Search over biaxial strain in the (001) plane for the volume per atom of Sb2S3 (Pnma)

Goal: find the biaxial strain in the (001) plane at which Sb2S3 (Pnma) has a volume per atom of 26.34 Å³, within 0.07 Å³. We use rVV10 calculations in the unnamed plane-wave code. Values are available at 0, +1.5, +3 and +4.5 %. Other settings have no entries.

We start at 0 %. This gives 25.48 Å³. The last value was too low. It is known that stretching a crystal usually gives it more volume. The next run therefore uses +3 %, and the result is 26.39 Å³. The result is within the tolerance, so no further run is needed. For exactly 26.34 Å³, interpolation between the runs gives about +2.84 %.